The question here is which pressure brings the Poisson's ratio of BeO (wurtzite) to 0.2420, with a tolerance of 0.0010. The runs were done with PBEsol in VASP 6.6.1. The set of possible settings is limited to 0, 3, 6 and 12 GPa.

The first run, at 3 GPa, gives 0.2209.

We are below the target and cannot yet tell which way to move, so we run at 0 GPa. The result is 0.2131.

A straight line through the last two runs reaches the target at about 11.1 GPa. The nearest available setting is 12 GPa, which gives 0.2416.

The result lies within the tolerance, and the search is done after three runs.